This section follows a search through 10 crystals that contain indium for a transverse speed of sound of 1.80 km/s, with a tolerance of 0.08 km/s, where each candidate was calculated in turn with PET-OMat-S in UPET 0.3.1.

Previous calculations supply the mean nearest-neighbour distance for all candidates, listed in the table that follows.

```
candidate,structure,mean nearest-neighbour distance (Å)
In8As5P3,Amm2,2.62
AlInAg2Te4,I-4,2.72
AlGa2InS6,R3,2.42
InSb,zinc blende,2.87
In3AgAs2Te2,P-4m2,2.73
In2MoO6,P-31m,2.00
In4CuPd,P4/mmm,2.78
InAgAu,half-Heusler,2.82
YSc2InN4,Cmmm,2.33
In3As2P,I-4m2,2.64
```

For crystals that contain indium, previous results indicate that the transverse speed of sound is mostly lower when the mean nearest-neighbour distance is larger, and the search made use of this.

Starting with AlGa2InS6, the calculation yields 2.50 km/s. Since the result lies above the target, the next candidate has a larger mean nearest-neighbour distance. It is In8As5P3, at 2.62 Å, and it gives 2.34 km/s. Being too high, the result leads to In3AgAs2Te2, a candidate with a larger mean nearest-neighbour distance of 2.73 Å. Its calculation gives 1.82 km/s. This crystal meets the target within the tolerance and ends the search.